At which pressure does the minimum direct gap of Al2GaAs2P (P3m1) come to 1.966 eV, within 0.008 eV? The search answers this with r2SCAN calculations in GPAW 26.7.0. Calculations are available only at 0, 0.5, 1 and 2 GPa.

The search starts at 0 GPa. The result is 1.886 eV.

The first run used an extreme setting. Its value was too low. Only settings on one side remain. The next run uses 1 GPa. It gives 1.964 eV.

This value is close enough to the target. The search is complete.